Finding the share of Cs replaced by Na that gives CsF (rock salt) a set shear modulus

At which share of Cs replaced by Na would the shear modulus of CsF (rock salt) come to 23.28 GPa, within 3.00 GPa? We answered this with PBEsol runs in Quantum ESPRESSO. Only the settings 0, 25, 75 and 100 % were accessible to the calculations.

Starting at 0 %, we obtained 10.64 GPa.

With the first run at one end of the range and its value too low, the remaining settings all lay on one side. We ran 75 % next and obtained 17.04 GPa.

The last step went the right way but not far enough, so the next run was at 100 %. It gave 31.52 GPa.

Between the neighbouring settings 75 % and 100 % the result passed the target of 23.28 GPa, but both values were outside the tolerance. We therefore recorded 75 %, whose value of 17.04 GPa was closest, and noted that a straight line between the two results reached the target at about 86 %.